Using UPET with PET-OMat-S, we search for the biaxial strain in the (0001) plane giving Fe3Co2Ni (P-3m1) a density of 8.14 g/cm³, within 0.01 g/cm³. Runs can only be done at 0, +0.75, +1.5 and +2.25 %.

The first run, at 0 %, gives 8.31 g/cm³. The value so far is too high. Since stretching a crystal usually lowers its density, the next run uses +0.75 %, which gives 8.22 g/cm³. A straight line through the last two runs reaches the target at about +1.42 %. The nearest available setting is +1.5 %, which gives 8.14 g/cm³. This lies within the tolerance of the target, so the search ends after three runs.